I now ask what pressure brings the lattice parameter a of Sr2TiSnO6 (I4/m) to 5.6281 Å, allowing a tolerance of 0.0050 Å. To find out, I carried out a series of PBE calculations in VASP. The available data are limited to the settings 0, 2, 4, 6 and 8 GPa.

At 0 GPa, the starting point, the result is 5.6551 Å. It is known that pressure usually shortens the lattice parameters. With the current value too high, this points me towards 2 GPa, where the result is 5.6286 Å. With this result inside the tolerance, no further runs are needed. The search took two runs.